One candidate at a time, SCAN calculations in VASP give the longitudinal speed of sound of 9 crystals of four elements until one reaches 3.390 km/s, within 0.200 km/s. Known in advance, the mean atomic mass of each candidate is listed below:

| candidate | structure | mean atomic mass (u) |
|---|---|---|
| SnPb3Te3Se | P4/mmm | 150.26 |
| Al2InAsP2 | I-4m2 | 50.94 |
| Al3BiSbP | P3m1 | 73.78 |
| Ba2TiPbO6 | Fm-3m | 62.57 |
| Al2GaAsP2 | I-4m2 | 43.43 |
| Al2BAsP2 | I-4m2 | 33.61 |
| MgZrAl2O6 | P4/mmm | 26.55 |
| CaZrAl2O6 | P4/mmm | 28.13 |
| SrZrAl2O6 | P4/mmm | 32.88 |

Earlier results for crystals of four elements show that a higher mean atomic mass mostly goes with a lower longitudinal speed of sound. This guides the choice. Al2BAsP2 comes first, with a longitudinal speed of sound of 7.686 km/s. Above target, so SnPb3Te3Se is chosen for its higher mean atomic mass of 150.26 u. It yields 3.275 km/s. The search ends here, after two runs. This crystal is the one sought.